Calculations with SevenNet-0+D3(BJ) in SevenNet 0.13.0 search 12 crystals of space group Pmn2_1 for a formation energy of -2.4804 eV/atom, within 0.0800 eV/atom. One candidate is calculated at a time. Earlier calculations provide the volume per atom of all candidates. They are collected in the table below.

| candidate | volume per atom (Å³) |
|---|---|
| GeSnO4 | 10.963 |
| Bi2S2ICl | 27.389 |
| AlAuSe2 | 23.505 |
| MgZnTe2 | 30.532 |
| TiGeO4 | 10.045 |
| HgSO4 | 13.147 |
| GePbO4 | 11.931 |
| FeTeSe | 18.106 |
| Al2PCl | 23.587 |
| MgZnSe2 | 24.299 |
| ZrGeO4 | 11.306 |
| MgZnO2 | 12.026 |

Among crystals of space group Pmn2_1, a larger volume per atom mostly goes with a higher formation energy, according to earlier results. The search made use of this.

The search starts with MgZnTe2. The result is -0.6013 eV/atom.

This lies above the target. A smaller volume per atom is needed. MgZnO2 has 12.026 Å³ and gives -2.1136 eV/atom.

The result is too high. The next crystal, TiGeO4, has a smaller volume per atom of 10.045 Å³. It yields -2.4237 eV/atom.

This crystal is therefore the one sought.